### Screening of crystals that contain oxygen for a set band gap

mBEEF calculations in VASP are run one candidate at a time to find which of 10 crystals that contain oxygen has a band gap of 6.243 eV, within 0.200 eV.

Each candidate's mean atomic mass is known beforehand and shown in the table below.

| candidate | structure | mean atomic mass (u) |
|---|---|---|
| SrTiO3 | cubic perovskite | 36.70 |
| MgTaVO6 | Cm | 39.13 |
| Sr2NiPtO6 | P-3m1 | 52.50 |
| CaTiO3 | I4/mcm | 27.19 |
| LaYAl2O6 | P4/mmm | 37.78 |
| HfWO4 | I4_1md | 71.05 |
| BaTa2PbO6 | P4/mmm | 80.24 |
| BaSrTa2O6 | P4/mmm | 68.28 |
| Mg2Sc6O | Fm-3m | 37.15 |
| SiO2 | P4_12_12 | 20.03 |

Earlier results for crystals that contain oxygen show that those with a higher mean atomic mass mostly have a smaller band gap, and this guides the choice.

1. The first candidate is HfWO4, with a band gap of 0.000 eV.
2. Too low. Next comes SiO2, whose mean atomic mass is lower at 20.03 u, and it gives 6.283 eV.

The search is complete, since this crystal's result is within the tolerance.